We used VASP with PBE+D3(BJ) to work out which biaxial strain in the (0001) plane gave WMoSeS3 (P3m1) a density of 7.088 g/cm³, allowing 0.009 g/cm³ either way. Only the settings -0.5, 0, +0.5 and +1 % are admissible for the calculations.

We opened with a run at 0 %. It returned 7.025 g/cm³.

At this point the value was too low. We knew that stretching a crystal usually lowers its density, so we moved to -0.5 %, which gave 7.083 g/cm³. So we had hit the target within the tolerance and stopped.